Finding a suitable maximum zone-centre phonon frequency without LO shift among crystals of space group P2/m

Among 13 crystals of space group P2/m, we search for one whose maximum zone-centre phonon frequency without LO shift equals 388 cm⁻¹ to within 20 cm⁻¹. Each candidate is calculated in turn with MACE-MPA-0 in MACE 0.3.16.

Each candidate's volume per atom is known from earlier calculations. These values are shown below.

| candidate | volume per atom (Å³) |
|---|---|
| TiNbNi2Si4 | 13.58 |
| Fe2NiPt | 12.88 |
| CoNi3Sn4 | 17.51 |
| GaInCd4O6 | 13.59 |
| LiLaZrTiO6 | 12.69 |
| ZrNb2MoN4 | 11.10 |
| TiNb3 | 17.96 |
| ZrTiCr2N4 | 9.69 |
| SiGe2SnO8 | 9.99 |
| Al2CuPt | 14.28 |
| Pb6SeS5 | 27.75 |
| Sn4Pb2Se3S3 | 27.29 |
| TiTa5Ru6 | 15.81 |

For crystals of space group P2/m, earlier results indicate that the maximum zone-centre phonon frequency without LO shift is mostly lower where the volume per atom is larger. This relation helps in choosing which candidate to try. We begin with Pb6SeS5, for which the calculation gives 260 cm⁻¹. That falls short of the target, which points to a smaller volume per atom. The next candidate is Sn4Pb2Se3S3 (27.29 Å³), and it yields 203 cm⁻¹. Contrary to the expected tendency, Sn4Pb2Se3S3 lies further from the target. The volume per atom alone does not decide the outcome, and we continue. Being below the target, this result leads us to TiNb3, which has a smaller volume per atom of 17.96 Å³. The calculation returns 170 cm⁻¹. Against the guiding tendency, TiNb3 ends up further from the target, a reminder that the volume per atom is not all that counts. We carry on. Since the value is too low, we move to a crystal with a smaller volume per atom, namely ZrNb2MoN4 at 11.10 Å³. Its result is 505 cm⁻¹. The last two results, joined by a straight line, point to a volume per atom of about 13.50 Å³. We take TiNbNi2Si4, whose volume per atom of 13.58 Å³ is closest, and obtain 385 cm⁻¹. At 385 cm⁻¹, TiNbNi2Si4 satisfies the target, so the search stops here.